## TiB2 (P6/mmm): setting the mean nearest-neighbour distance by means of the share of Ti replaced by Nb

A search was made for the share of Ti replaced by Nb at which the mean nearest-neighbour distance of TiB2 (P6/mmm) equals 2.001 Å to within 0.003 Å, using PET-OMAD-S as implemented in UPET. Only the settings 0, 33.3, 66.7 and 100 % can be examined, as the runs are restricted to these values.

Starting at 0 %, the calculation gives 1.949 Å. With the first run placed at one end of the range of settings and its result too low, the remaining candidates all lay on one side, and the following run, at 33.3 %, gave 1.958 Å. The previous step fell short of the target, so the setting was taken further, to 66.7 %, where the value is 1.971 Å. Continuing in the same direction, the calculation at 100 % gives 2.002 Å. This is close enough to the target of 2.001 Å, and the search ended after four runs.

The complete series of runs, in the order in which it was carried out, is given in the following table.

| share replaced (%) | mean nearest-neighbour distance (Å) |
|---|---|
| 0 | 1.949 |
| 33.3 | 1.958 |
| 66.7 | 1.971 |
| 100 | 2.002 |